Formation energy across crystals of space group P-3m1: a screening study

Which of the 11 crystals of space group P-3m1 reaches a formation energy of -1.28 eV/atom, within 0.09 eV/atom? To answer this, BEEF-vdW calculations in VASP are run for one candidate at a time.

The table below lists the volume per atom for each candidate, taken from earlier calculations.

```json
[
  {"candidate": "HfMo2C3", "volume per atom (Å³)": 11.1},
  {"candidate": "Mg2Al2Te2S3", "volume per atom (Å³)": 25.3},
  {"candidate": "ZnCdC2N4", "volume per atom (Å³)": 12.6},
  {"candidate": "Y2CuAgO4", "volume per atom (Å³)": 16.5},
  {"candidate": "Mg2Sc2Te2S3", "volume per atom (Å³)": 27.3},
  {"candidate": "HfNb2C3", "volume per atom (Å³)": 11.7},
  {"candidate": "HfV2C3", "volume per atom (Å³)": 10.2},
  {"candidate": "Ga2Fe2S5", "volume per atom (Å³)": 20.0},
  {"candidate": "HfW2C3", "volume per atom (Å³)": 11.1},
  {"candidate": "SrMg2As2", "volume per atom (Å³)": 25.7},
  {"candidate": "La2O3", "volume per atom (Å³)": 16.8}
]
```

Guiding the choice is a trend seen in earlier results for crystals of space group P-3m1, where a larger volume per atom mostly goes with a lower formation energy.

For Ga2Fe2S5, the first candidate, the formation energy comes out as -0.48 eV/atom. This is too high, so a crystal with a larger volume per atom is next: Mg2Al2Te2S3, with 25.3 Å³. It gives -1.04 eV/atom. Since the result is above the target, the next candidate has a larger volume per atom. The choice is Mg2Sc2Te2S3 (27.3 Å³), which gives -1.26 eV/atom. With this result, the crystal sought has been found.